Searching crystals that contain silicon for a chosen band gap

The task is to find which of 11 crystals that contain silicon has a band gap of 3.772 eV, within 0.200 eV. We shall calculate the band gap with HSE06@PBE in GPAW, taking one candidate after another. These calculations start from crystal structures that had been relaxed with another method, namely PBE.

We can make use of the mean atomic mass, which is known for every candidate and given in this table.

| candidate | structure | mean atomic mass (u) |
|---|---|---|
| SiGe2SnO8 | Immm | 35.00 |
| Si2GePb3C6 | P31m | 68.54 |
| Si2GeSnO8 | P1 | 31.29 |
| HfSiGe2N4O2 | P1 | 43.99 |
| ZrSi4GeN8 | Pm | 27.73 |
| CaSiGe2S5 | Cm | 41.52 |
| Al4SiGeS10 | Pmn2_1 | 33.08 |
| SnSiO4 | P2_1/c | 35.13 |
| Si4Sn | Cm | 46.21 |
| Si7Ge | P-43m | 33.65 |
| Si2SnCO8 | C2 | 26.24 |

In earlier results for crystals that contain silicon, the mean atomic mass and the band gap mostly move in opposite directions, with a higher mean atomic mass going with a smaller band gap. This tells us which candidate to pick. The search starts with CaSiGe2S5, for which we obtain 1.143 eV. The result is below the target, so the next candidate should have a lower mean atomic mass. We choose ZrSi4GeN8, with 27.73 u, and get 3.893 eV. That falls within the tolerance, so the search among the crystals is complete.